Our task is to find, among 13 crystals of space group P4/mmm, a crystal whose density is 7.140 g/cm³, within 0.300 g/cm³. We use PBEsol in VASP 6.6.1 and calculate one candidate after another. Before we start, the table shows the known mean atomic mass of every candidate.

| candidate | mean atomic mass (u) |
|---|---|
| CoAg | 83.4 |
| TaNbSi4 | 64.4 |
| La6InHgC2 | 117.3 |
| FePdPt2 | 138.1 |
| WMo5 | 110.6 |
| Mg4PbSb2P2 | 67.8 |
| NbMoN2 | 54.2 |
| Sc4AlGaN6 | 30.0 |
| AlCu3 | 54.4 |
| Ti2NiCu | 54.5 |
| BaSrBi6 | 184.9 |
| Al5CoNi4 | 42.9 |
| MnAlNi6 | 54.3 |

Earlier results for crystals of space group P4/mmm show that those with a higher mean atomic mass mostly have a higher density. We use this to guide our choice.

The first candidate is Al5CoNi4, which gives 6.117 g/cm³.

Too low. So we look for a higher mean atomic mass and choose Ti2NiCu, at 54.5 u. Its result is 6.691 g/cm³.

The linear estimate from the last two results is a mean atomic mass of about 63.6 u. Among those left, TaNbSi4 is nearest at 64.4 u, and its result is 7.401 g/cm³.

This crystal meets the target of 7.140 g/cm³, so no more candidates need to be checked. In total the search took three runs.